Calculations with PBE, run in Quantum ESPRESSO, are used to find the biaxial strain in the (0001) plane that gives ScInN2 (P3m1) a minimum direct gap of 1.38 eV within 0.01 eV. Only the settings 0, +1.2, +2.4 and +3.6 % are available for runs.

Starting at 0 %, the result is 1.41 eV. Since the first run was made at an extreme setting and returned a value that was too high, the search can continue in one direction only. The next run used +2.4 % and gave 1.34 eV. The last two runs, joined by a straight line, point to about +1.0 %. At +1.2 %, the nearest setting available, the result is 1.38 eV. This is within the tolerance, and the search ends here.

The table below records each run in the order performed.

| strain (%) | minimum direct gap (eV) |
|---|---|
| 0 | 1.41 |
| 2.4 | 1.34 |
| 1.2 | 1.38 |